Protocol: the biaxial strain in the (001) plane needed for a target band gap of Zn2SiO4 (I-42d)

Aim: the biaxial strain in the (001) plane that brings the band gap of Zn2SiO4 (I-42d) to 3.341 eV, within 0.008 eV. Method: r2SCAN in VASP. I can run the calculations only at the following settings: -1.5, -0.75, 0, +0.75 and +1.5 %.

I begin with a run at 0 % and obtain 3.385 eV.

With the value above the target and only one run done, I probe at +1.5 %. The result is 3.302 eV.

I estimate the target at about +0.80 % with a straight line through the previous two runs. Running at +0.75 %, the nearest setting, I obtain 3.346 eV.

This is close enough to 3.341 eV, so no further run is needed.